# A screen of crystals that contain barium for a chosen Young's modulus

Which of 9 crystals that contain barium has a Young's modulus of 262.5 GPa, within 8.0 GPa? We calculate the Young's modulus one candidate at a time with PET-MAD-S 1.6 in UPET 0.3.1. Here is the mean nearest-neighbour distance of each candidate, as found in earlier calculations.

```
candidate	structure	mean nearest-neighbour distance (Å)
Ba2Ag2BiAs	P-6m2	3.0280
Ba3HfSn2O9	P-3m1	2.2403
Ba3ZrSn2O9	P-3m1	2.2424
Ba2ZrPbO6	P4/mmm	2.2822
Ba2Ag2BiAs	P-3m1	3.0347
Ba3SeS2	P-6m2	3.2228
BaSrLi2Cl6	P4/mmm	2.5958
Ba2VGaO6	Fm-3m	2.0979
BaSr3S4	Pm-3m	3.0772
```

We let earlier results for crystals that contain barium guide the choice. In those, the ones with a larger mean nearest-neighbour distance mostly have a lower Young's modulus.

1. We start with BaSr3S4, whose Young's modulus comes out as 81.3 GPa.
2. We need to go up, so we try a smaller mean nearest-neighbour distance: Ba3HfSn2O9 at 2.2403 Å, which gives 255.5 GPa.

With this result within the tolerance, we have found our crystal after two runs in total.